# The electron affinity of films that contain fluorine: a targeted search

This page records a search among 9 films that contain fluorine for an electron affinity of 1.6 eV (tolerance 0.1 eV). Each candidate was calculated individually with PBEsol as implemented in Quantum ESPRESSO 7.5. For each candidate, the mean nearest-neighbour distance has already been calculated. These values are collected below.

```
candidate        crystal structure    film  mean nearest-neighbour distance (Å)
CsReN2F2(001)                 C2/c   6.1 Å                               1.9790
MgZnNF(11-20)                P-6m2   5.3 Å                               1.9570
BaIF(100)                   P4/nmm  13.8 Å                               2.9021
CaPbF4(010)                 P2_1/m   3.8 Å                               2.2631
SrBrF(100)                  P4/nmm  10.5 Å                               2.6490
AlFeF5(100)                   Immm   7.2 Å                               1.8044
Al4N3F3(100)                    C2  12.2 Å                               1.8572
CsRbSnF6(11-20)               P3m1   9.3 Å                               2.1791
SrF2(110)                 fluorite  12.2 Å                               2.4370
```

In earlier results for films that contain fluorine, crystals with a larger mean nearest-neighbour distance have mostly shown a smaller electron affinity. This observation is used to choose among the candidates.

The first candidate is MgZnNF(11-20), whose electron affinity comes out as 3.2 eV. To lower the result, a candidate with a larger mean nearest-neighbour distance is needed. SrBrF(100), at 2.6490 Å, gives 1.6 eV. This crystal meets the target within the tolerance and is the one sought.